Which of 11 crystals that contain mercury has a density of 4.95 g/cm³, to within 0.10 g/cm³? Calculations with PBEsol+U in VASP, one candidate at a time, answer this. We already have the mean atomic mass for all the candidates. It is given in the table below.

\begin{tabular}{lrr}
\hline
candidate & structure & mean atomic mass (u) \\
\hline
Mg2ZnHgTe2S2 & Fmm2 & 79 \\
HgS & wurtzite & 116 \\
HgSO4 & F-43m & 49 \\
Mg2ZnHgTeS3 & Cm & 67 \\
HgZnTe2 & P-4m2 & 130 \\
Zn5HgS6 & P3m1 & 60 \\
Be3HgO4 & I-42m & 36 \\
HgPbS2 & P3m1 & 118 \\
Hg2SeS & P3m1 & 128 \\
Cd3HgSe2S2 & P3m1 & 95 \\
Mg2ZnHgTe4 & I-42m & 103 \\
\hline
\end{tabular}

The choice is guided by earlier results for crystals that contain mercury, in which candidates with a higher mean atomic mass mostly have a higher density.

The search begins with HgPbS2, giving 6.62 g/cm³. The result is too high. Choosing a lower mean atomic mass, we take Mg2ZnHgTe2S2, whose mean atomic mass is 79 u, and get 4.91 g/cm³. That matches the target of 4.95 g/cm³, and the search stops after two runs.